TaNbN2 (P-6m2): setting the mean nearest-neighbour distance by changing the biaxial strain in the (0001) plane

At which biaxial strain in the (0001) plane does the mean nearest-neighbour distance of TaNbN2 (P-6m2) reach 2.195 Å, within 0.001 Å? Calculations with MACE-MPA-0 in MACE answer this. Only the values -3.6, -2.4, -1.2 and 0 % can be sampled in the calculations.

At -1.2 %, the first run gives 2.212 Å. The last value was too high. It is known that stretching a crystal usually moves its atoms apart. This points to -3.6 % as the next setting. The run gave 2.195 Å. The value is within the tolerance. No further runs are needed. The search took two runs.